At which biaxial strain in the (11-20) plane does the strain normal to the plane of BN (wurtzite) reach 0.18 %, within 0.03 %? This is answered here by calculations with PBEsol in GPAW. For this question, results exist at -1.6, -0.8, +0.8 and +1.6 % only.

At -1.6 %, the starting point, the result is 0.38 %.

The value so far is too high. Since a crystal that is stretched in a plane usually gets thinner across it, the next setting to try is +0.8 %, which gives -0.16 %.

The last two results, joined by a straight line, reach the target at about -0.71 %. Taking the nearest available setting, -0.8 %, gives 0.18 %.

This meets the target within the tolerance, and the search stops after three runs.